Locating the pressure at which K2NbSbO6 (P4/mmm) attains a given volume per atom

Using PET-MAD-S 1.6+D3(BJ) in UPET 0.3.1, we determined the pressure required for the volume per atom of K2NbSbO6 (P4/mmm) to equal 11.9 Å³ within 0.1 Å³. Runs are available at 0, 5, 10, 15 and 20 GPa and at no other settings.

The search started at 0 GPa, where the value obtained was 12.5 Å³. The current result was too high, and given that pressure lowers the volume per atom, the appropriate next setting was 10 GPa. This run returned 11.9 Å³. The result is within the tolerance, and no further runs were needed. In total the search took two runs.